The target is a defect formation energy of 8.23 eV, within 0.30 eV. There are 14 point defects in crystals that contain nitrogen to choose from. Each is calculated in turn with MACE-MPA-0 in MACE.

For each candidate, earlier calculations provide the outward shift of the neighbours. These values are given in the table.

| candidate | crystal structure | defect | mean outward shift of neighbours (Å) |
|---|---|---|---|
| Nb3CN2 | P-6m2 | C vacancy, cell of 23 atoms | 0.02 |
| YSc2N3 | P2/m | N vacancy (site 3 of 4), cell of 23 atoms | 0.10 |
| HfTiCN | I-4m2 | C vacancy (next to 4 Hf and 2 Ti), cell of 31 atoms | 0.07 |
| Zr2AlN | P6_3/mmc | Zr vacancy, cell of 31 atoms | 0.07 |
| GaIn3N4 | Pm | In-on-Ga antisite, cell of 32 atoms | 0.17 |
| AlGa5N6 | Cm | N vacancy (site 1 of 6), cell of 35 atoms | -0.07 |
| Zr3Si3N8 | R3 | N vacancy (next to 3 Si), cell of 27 atoms | 0.03 |
| CrWMo2N4 | P3m1 | Mo vacancy (site 2 of 2), cell of 31 atoms | 0.00 |
| ScTiN2 | R-3m | Ti-on-Sc antisite, cell of 28 atoms | -0.04 |
| Y3Sc2AlN6 | P3m1 | Sc-on-Y antisite (site 2 of 3), cell of 36 atoms | -0.07 |
| Ca2Mg4AsN3 | Cm | As vacancy, cell of 49 atoms | -0.05 |
| GaAl3N4 | Pmn2_1 | Al vacancy (site 2 of 3), cell of 31 atoms | 0.44 |
| Sc2GaN3 | P3m1 | Sc vacancy (site 3 of 4), cell of 35 atoms | 0.18 |
| Sc3InN4 | I4/mmm | Sc-on-In antisite, cell of 32 atoms | -0.05 |

We choose candidates using a trend in earlier results for point defects in crystals that contain nitrogen. In these, the defect formation energy is mostly higher when the outward shift of the neighbours is larger. The Sc-on-In antisite in Sc3InN4 is the first candidate. It gives -4.68 eV. Too low. A crystal with a larger outward shift of the neighbours is next. The Al vacancy in GaAl3N4 has 0.44 Å and gives 8.04 eV. This crystal is the one we looked for. The search ends here.